The task is to find, among 10 crystals that contain aluminium, a crystal whose maximum zone-centre phonon frequency without LO shift is 1045 cm⁻¹, within 50 cm⁻¹. Each candidate is calculated in turn with PBE+D3(BJ) as implemented in VASP 6.6.1.

For each candidate, the bulk modulus from earlier calculations is given in the table below.

```
candidate   structure  bulk modulus (GPa)
AlHO2          Pmn2_1               167.9
MgAl2Se2S2       R-3m                38.7
Al4Te2SeS          Cm                27.9
Al4Se3S          P3m1                31.5
AlHO2            Pnnm               217.3
Al2SeS         P2_1/m                22.0
Al4Sb3As        P-43m                58.1
AlBPN           P-6m2                87.4
Al2SeS         P6_3mc                32.7
Al4As3P            Cm                76.9
```

For crystals that contain aluminium, earlier results indicate that the maximum zone-centre phonon frequency without LO shift is mostly higher when the bulk modulus is higher. The search makes use of this.

For AlHO2 (Pnnm), the first candidate, the maximum zone-centre phonon frequency without LO shift comes out as 1597 cm⁻¹.

The value exceeds the target, so we turn to a lower bulk modulus and calculate AlBPN (87.4 GPa), which yields 1022 cm⁻¹.

The search thus ends with this crystal, which meets the target within the tolerance.